# Target maximum zone-centre phonon frequency without LO shift: a search among crystals of space group P2/m

This memo tracks a search through 12 crystals of space group P2/m for a maximum zone-centre phonon frequency without LO shift of 309.2 cm⁻¹, within 6.0 cm⁻¹. Each candidate is run separately with rVV10 in the unnamed plane-wave code. We already have the volume per atom of every candidate from earlier calculations. The table sums it up.

| candidate | volume per atom (Å³) |
|---|---|
| SiSeS | 20.53 |
| TiPdS4 | 19.38 |
| HfPtSe4 | 24.12 |
| PtWTe4 | 27.59 |
| HfTiSe2S2 | 22.76 |
| ZrPt3Se4S4 | 21.67 |
| MoSnS4 | 21.53 |
| GePbI2Br2 | 36.01 |
| HfPtS4 | 21.08 |
| GeSeS | 22.12 |
| HfPdS4 | 20.87 |
| PtSnS4 | 21.30 |

Earlier work on crystals of space group P2/m gives a useful rule of thumb: larger volume per atom, mostly lower maximum zone-centre phonon frequency without LO shift. That is what steers the next pick.

First up is PtWTe4, with a maximum zone-centre phonon frequency without LO shift of 175.1 cm⁻¹. Too low. Next is HfPdS4, whose volume per atom is smaller at 20.87 Å³, and it gives 327.4 cm⁻¹. From the last two runs, a linear estimate suggests a volume per atom near 21.67 Å³. ZrPt3Se4S4 is closest among the rest at 21.67 Å³, and it comes out at 322.9 cm⁻¹. Too high. Next is GeSeS, whose volume per atom is larger at 22.12 Å³, and it gives 315.5 cm⁻¹. That is too high, so we move to a crystal with a larger volume per atom: HfTiSe2S2, at 22.76 Å³. It gives 310.3 cm⁻¹. That matches the target of 309.2 cm⁻¹, and the search ends with this crystal.